We look for a transverse speed of sound of 1.931 km/s, within 0.100 km/s, among 12 crystals of space group Imm2. The candidates are calculated one after the other with PET-OMAD-S, run in UPET 0.3.1. We start from what is known. The following table lists the mean atomic mass of each candidate.

```
candidate,mean atomic mass (u)
HfTaVC3,74
Ti3VCN,37
BeCd4Te3Se2,100
HfMoAs2,106
Zr4HfCN4,61
Ti2SiC,34
Ga2InAs3,80
Si3Ge3Sn4,78
Al2InSbAs2,73
In2BAsP2,63
ZrHf3TiN5,74
TiRuMo2CN,61
```

For crystals of space group Imm2, earlier results suggest a pattern. Where the mean atomic mass is higher, the transverse speed of sound is mostly lower. We let this guide the search.

1. Our first calculation is for Si3Ge3Sn4. The transverse speed of sound is 2.370 km/s.
2. Too high. To bring the value down, we move to a higher mean atomic mass. The next candidate is Ga2InAs3 with 80 u, and it gives 2.365 km/s.
3. The value is above the target. We therefore choose BeCd4Te3Se2, which has a higher mean atomic mass of 100 u, and obtain 1.712 km/s.

No crystal turned up this time. Taken together, the results and the search rule point to a mean atomic mass between 80 u and 100 u. Yet every candidate still untried lies outside that interval. So the search closes here, and the best result remains that of BeCd4Te3Se2, with 1.712 km/s.